# Search among elemental crystals for a chosen elastic constant C12

Which of 13 elemental crystals has an elastic constant C12 of 94 GPa, within 7 GPa? The elastic constant C12 is calculated for one candidate at a time with PET-MAD-S 1.6 in UPET. For each candidate, the volume per atom is known from earlier calculations. The values follow.

| candidate | structure | volume per atom (Å³) |
|---|---|---|
| Na | hcp | 37.817 |
| V | bcc | 13.472 |
| Re | fcc | 14.736 |
| Te | P3_221 | 36.527 |
| Ir | hcp | 14.357 |
| Ru | fcc | 13.591 |
| Pd | P6_3/mmc | 14.944 |
| Ag | fcc | 17.463 |
| Li | R-3m | 21.081 |
| Ta | bcc | 18.127 |
| Lu | hcp | 28.119 |
| Sn | Pm-3m | 28.633 |
| Sn | diamond | 35.625 |

The choice is guided by earlier results for elemental crystals. In these, a larger volume per atom mostly comes with a lower elastic constant C12.

Lu is calculated first. It gives 35 GPa. The value falls short. Moving to a smaller volume per atom, the next candidate is Li (21.081 Å³). It gives 13 GPa. The result for Li moved away from the target, against the rule of thumb. The volume per atom is not all that counts. With the value too low, the next candidate is V, with a smaller volume per atom (13.472 Å³). It yields 92 GPa. V meets the target with 92 GPa.